PtSeS (P3m1): energy above the bulk controlled by number of layers

At what number of layers does PtSeS (P3m1) have an energy above the bulk of 0.757 J/m², within 0.003 J/m²? Calculations with PBE+D3(BJ) in GPAW answer this. Of all possible settings, only 1, 2, 3 and 5 layers are covered by calculations.

The first run, at 5 layers, gives 0.765 J/m².

Too high a value at the very first setting, which lies at one end of the range, leaves settings on one side only. Of these, 3 layers is tried next and gives 0.757 J/m². With that, the result lies within the tolerance, and the search stops after two runs.